Which of 13 crystals of space group R-3m has a Young's modulus of 178.0 GPa, within 10.0 GPa? The Young's modulus is determined for one candidate at a time with MACE using MACE-MPA-0. For each of the candidates, the volume per atom has already been calculated in earlier work, and these values are collected in the table below.

| candidate | volume per atom (Å³) |
|---|---|
| TaW2B6 | 8.891 |
| NiCu2Pt | 12.899 |
| Li2ScTaCo4 | 13.024 |
| LaCdPO | 20.392 |
| FeCo6 | 11.105 |
| Ti3N2 | 11.247 |
| Na4Bi3SbSe8 | 27.269 |
| Hf3NbC4 | 12.248 |
| Ti3NO3 | 11.012 |
| Ni3PtSi8 | 14.228 |
| TiSiO4 | 20.594 |
| Sc4GaN5 | 11.103 |
| Ti2Co3Pt3 | 13.727 |

Earlier results for crystals of space group R-3m show that those with a larger volume per atom mostly have a lower Young's modulus, and this trend guided the choice of candidates. TaW2B6 is taken as the first candidate and yields 377.2 GPa. Because the last value is too high, Ni3PtSi8 is chosen next for its larger volume per atom of 14.228 Å³, yielding 99.3 GPa. A straight line through the last two results puts the target at a volume per atom of about 12.717 Å³. Of the remaining candidates, NiCu2Pt comes nearest with 12.899 Å³, and it gives 173.8 GPa. The crystal thus satisfies the requirement, and the search concluded after three runs.